Finding the strain along [100] under uniaxial stress that gives GeSnO4 (Pmn2_1) the wanted band gap

In this exercise, the strain along [100] under uniaxial stress is varied until the band gap of GeSnO4 (Pmn2_1) lies within 0.010 eV of 1.081 eV. The band gap is calculated with PBEsol in VASP. Runs can only be set up at the following settings: -2, -1, 0, +1 and +2 %.

Starting at 0 %, the result is 0.974 eV. With the result below the target and only one run done, the direction is unclear. A run at +1 % gives 0.908 eV.

Taking a straight line through the last two points, the target falls at about −1.6 %. Running at the nearest setting, −2 %, gives 1.113 eV. The runs at −2 % and 0 % bracket the target. Between them, at −1 %, the result is 1.042 eV. Between the neighbouring settings −2 % and −1 %, the results bracket 1.081 eV, yet both miss the tolerance. Of the two, −2 % comes closest with 1.113 eV. Interpolating linearly, the target would be reached near −1.5 %.